The task: find among 13 crystals of space group Cmcm one whose maximum zone-centre phonon frequency without LO shift is 720 cm⁻¹, within 30 cm⁻¹. I worked through the candidates one at a time with r2SCAN in the unnamed code. Before choosing, it helps to look at the mean nearest-neighbour distance of the candidates, which earlier calculations have already supplied. The table below gathers them.

```
candidate	mean nearest-neighbour distance (Å)
ZrGe2	2.68
C	1.52
LaAu	3.16
BaZnSO	2.28
Au2PbP2	2.40
TaB	2.14
VB	2.01
CrAg2O4	1.83
ThKCuS3	2.57
MoSi2	2.58
CoB	1.94
YGa2N3	2.01
NbB	2.15
```

Among crystals of space group Cmcm, earlier results suggest that a larger mean nearest-neighbour distance mostly goes with a lower maximum zone-centre phonon frequency without LO shift. That gave me a way to choose. The first candidate is MoSi2, and its maximum zone-centre phonon frequency without LO shift comes out as 361 cm⁻¹. The result is below the target, so I picked TaB, whose mean nearest-neighbour distance is smaller at 2.14 Å. It gives 602 cm⁻¹. By a straight line through the last two points, the target should lie at a mean nearest-neighbour distance near 1.92 Å. I chose CoB (1.94 Å) and got 711 cm⁻¹. This crystal fits the target of 720 cm⁻¹, and I stopped there after three runs.